# Search over share of Pb replaced by Ge for a wanted Debye temperature of PbSe (rock salt)

This workflow looks for the share of Pb replaced by Ge that brings the Debye temperature of PbSe (rock salt) to 244.2 K, allowing a deviation of 7.0 K, and answers the question with PBE calculations in GPAW. No runs can be made between the listed settings, which are 0, 25, 50, 75 and 100 %.

The search begins at 0 %, where the calculation gives 195.5 K.

With the starting setting at the edge of what is available and its result below the target, the search can only proceed in one direction. It moves to 50 %, where the calculation returns 240.8 K. The result is within the tolerance, so the workflow accepts it and stops the search.